### The biaxial strain in the (001) plane needed for a target density in SnSiO4 (Pc)

For SnSiO4 (Pc) we search for the biaxial strain in the (001) plane that gives a density of 3.666 g/cm³ within 0.010 g/cm³. Each run is a MACE-MPA-0 calculation in MACE. The setup allows runs at -2, -1, 0, +1 and +2 % and at nothing in between.

At 0 % the result is 3.578 g/cm³. The value so far is too low. Since stretching a crystal usually lowers its density, the next setting to try is −1 %, which gives 3.636 g/cm³. Right direction, too small a step. So we continue to −2 % and get 3.693 g/cm³. Between the neighbouring settings −2 % and −1 % the result passes through 3.666 g/cm³, but neither run lands within the tolerance. The nearest is −2 % with 3.693 g/cm³. A straight line between the two results puts the crossing at about −1.5 %. No setting is found.